We want to find the biaxial strain in the (0001) plane at which Zn4GaInO7 (P6_3/mmc) has a volume per atom of 12.341 Å³, within 0.030 Å³. To find it, we use calculations with PBE, carried out in VASP 6.6.1. Calculations are available only at the following settings: -1.2, 0, +1.2 and +2.4 %.

At +1.2 %, the first calculation gives 12.495 Å³. The value so far is too high. Since stretching a crystal usually gives it more volume, the next setting should lie on the side this indicates, so we try −1.2 %. It gives 12.153 Å³.

A linear estimate from the last two runs puts the target at about +0.1 %. The nearest setting we can use is 0 %, and it gives 12.327 Å³. The result lies within the tolerance, so no further runs are needed.